**Selecting from crystals of two elements by bulk modulus**

Among 11 crystals of two elements, the search looks for a bulk modulus of 72 GPa, within 10 GPa. Each candidate is calculated in turn with r2SCAN in the unnamed plane-wave code.

The table lists the shortest interatomic distance of every candidate, taken from earlier calculations.

```
candidate            shortest distance (Å)
TiAl3 (I4/mmm)                       2.704
MoP (P-6m2)                          2.453
GeO2 (rutile)                        1.877
VO2 (rutile)                         1.909
RuO2 (rutile)                        1.934
LiI (rock salt)                      3.009
Ga2O3 (corundum)                     1.925
VN (rock salt)                       2.052
TaN (P-6m2)                          2.226
NbP (I4_1md)                         2.540
Li2O (antifluorite)                  1.980
```

Among crystals of two elements, a larger shortest interatomic distance has mostly gone with a lower bulk modulus in earlier results, and the choice follows this.

For VO2, the first candidate, the result is 242 GPa. Too high, so next is NbP, with its larger shortest interatomic distance (2.540 Å). It comes out at 194 GPa. The result exceeds the target, so the search moves to a larger shortest interatomic distance: LiI (3.009 Å) yields 22 GPa. Below the target. A smaller shortest interatomic distance is tried with TiAl3 (2.704 Å), which gives 116 GPa. No match found. The expected shortest interatomic distance runs from 2.704 Å to 3.009 Å, based on the results so far and the search rule. No untried candidate lies in this interval. The nearest result was that of TiAl3, at 116 GPa.